# Choosing the biaxial strain in the (001) plane that gives In2AsP (P-4m2) a target volume per atom

The biaxial strain in the (001) plane is varied until the volume per atom of In2AsP (P-4m2) lies within 0.06 Å³ of 26.10 Å³. The volume per atom is obtained with PBEsol in the unnamed plane-wave code. Only the settings -2.4, -1.2, 0, +1.2 and +2.4 % are available for calculation.

Starting at 0 %, the result is 26.74 Å³.

The search has so far given a value that is too high. We used the fact that stretching a crystal usually gives it more volume to choose the next setting. That setting is -2.4 %. The result is 26.14 Å³.

This is within the tolerance. The search is complete.